**Selecting one of the crystals that contain magnesium by its band gap**

The task is to find, among 15 crystals that contain magnesium, one with a band gap of 0.939 eV ± 0.200 eV. Candidates are calculated one after another with r2SCAN in the unnamed code. For each candidate, the table lists the mean nearest-neighbour distance obtained in earlier calculations.

```
candidate           mean nearest-neighbour distance (Å)
MgS (rock salt)                                    2.60
MgAl3B8 (Fmmm)                                     1.95
MgSnB2O6 (R-3)                                     1.52
Mg5CdTe6 (P31m)                                    2.80
MgHfO3 (P4mm)                                      2.01
Mg2Pb2Te3Se (Pmmm)                                 3.05
LaMgAg2 (Heusler)                                  3.13
Mg2Cd2TeS3 (Cm)                                    2.52
MgHgTe2 (P-4m2)                                    2.81
Mg2Cd2Te3S (Cm)                                    2.66
Mg5Cd2O7 (C2/m)                                    2.09
Ca3MgSe4 (Imm2)                                    2.79
LaMg2In9 (P-3m1)                                   3.17
Mg2Cd2HgTe5 (C2)                                   2.81
Mg2ZnO3 (P2_1/m)                                   2.10
```

A guide for the search comes from earlier results for crystals that contain magnesium. Within this group, a larger mean nearest-neighbour distance mostly goes with a smaller band gap.

Starting with MgSnB2O6, the calculated band gap is 4.681 eV. The value is too high. We move to a larger mean nearest-neighbour distance and take Ca3MgSe4 (2.79 Å), which gives 2.596 eV. The value is too high, so the search turns to a larger mean nearest-neighbour distance: LaMg2In9, at 3.17 Å, gives 0.000 eV. A linear estimate from the last two results places the target near a mean nearest-neighbour distance of 3.03 Å. The closest remaining candidate is Mg2Pb2Te3Se, with 3.05 Å, which yields 0.000 eV. Since the value is too low, the next crystal should have a smaller mean nearest-neighbour distance. The choice is Mg5CdTe6, at 2.80 Å, and it yields 2.726 eV. Since the value is too high, the next crystal should have a larger mean nearest-neighbour distance. The choice is MgHgTe2, at 2.81 Å, and it yields 0.997 eV. The result matches the target of 0.939 eV within the tolerance, and this crystal is the one sought. The search ends after six runs.